### Selection of a crystal with a given longitudinal speed of sound from crystals with the half-Heusler structure

Objective: identify which of 11 crystals with the half-Heusler structure has a longitudinal speed of sound of 3.1 km/s, within 0.1 km/s. The longitudinal speed of sound is calculated for one candidate at a time with PBEsol in VASP 6.6.1. Table: mean nearest-neighbour distance of each candidate, taken from earlier calculations.

| candidate | mean nearest-neighbour distance (Å) |
|---|---|
| ZrRhAs | 2.6132 |
| LiZnAs | 2.5472 |
| InAuSn | 2.8581 |
| TiRhSb | 2.6270 |
| TaAlPt | 2.6026 |
| TbNiSb | 2.7177 |
| TaIrGe | 2.5819 |
| InCuPt | 2.5635 |
| NbRuSi | 2.5353 |
| SnNF | 2.2637 |
| LiAlGe | 2.5791 |

Earlier results for crystals with the half-Heusler structure show that those with a larger mean nearest-neighbour distance mostly have a lower longitudinal speed of sound. This guides the choice of candidates.

The first candidate is ZrRhAs. Its longitudinal speed of sound is 5.5 km/s.

To lower the result, InAuSn is chosen, whose mean nearest-neighbour distance is larger (2.8581 Å). Its value is 3.1 km/s.

This crystal meets the criterion, which concludes the search.